Target: an effective hole mass of 1.112 mₑ (tolerance 0.010 mₑ) among 8 crystals of space group P-4m2. I run PBE+D3 in CP2K 2026.2 on one candidate after another.

From earlier calculations I already have the minimum direct gap of each candidate:

| candidate | minimum direct gap (eV) |
|---|---|
| CdZnS2 | 1.400 |
| MgZnTe2 | 1.500 |
| LiAlBr4 | 0.545 |
| GaAlP2 | 1.741 |
| GaAlSb2 | 0.453 |
| Ca4Te3Se | 2.406 |
| GaAlAs2 | 0.938 |
| Al2SbP | 0.620 |

Among crystals of space group P-4m2, a larger minimum direct gap has mostly gone with a larger effective hole mass in earlier results, so I let the minimum direct gap guide my choice. The first crystal I calculate is LiAlBr4, with an effective hole mass of 0.502 mₑ. Below target, so I go to GaAlP2, with a larger minimum direct gap of 1.741 eV, and get 0.271 mₑ. The result for GaAlP2 moved away from the target, against the rule of thumb, so minimum direct gap is not all that counts. I carry on. Since the value is too low, I pick Ca4Te3Se, whose minimum direct gap is larger at 2.406 eV. Result: 1.110 mₑ. The search ends with Ca4Te3Se at 1.110 mₑ, in three runs.